Aim of these runs: find the share of Ge replaced by Hf at which the density of Si3Ge3N8 (Pm) comes to 5.391 g/cm³ within 0.200 g/cm³. Method: PBEsol, program: VASP. I can only run the calculations at 0, 33.3, 66.7 and 100 %.

Starting point: 33.3 %, giving 5.111 g/cm³. That is too low, and one run does not tell me which way to move, so I try 100 % next. It gives 6.533 g/cm³. With the target between the values at 33.3 % and 100 %, I pick 66.7 % between them. It gives 5.900 g/cm³. No setting reaches 5.391 g/cm³ within the tolerance. The neighbouring settings 33.3 % and 66.7 % give results on either side of it, but neither is close enough. The closest is 33.3 %, at 5.111 g/cm³. A straight line between the two results reaches 5.391 g/cm³ at about 45 %.

Below is each run from the steps above, kept in the order I carried them out.

```
share replaced (%)  density (g/cm³)
33.3                          5.111
100                           6.533
66.7                          5.900
```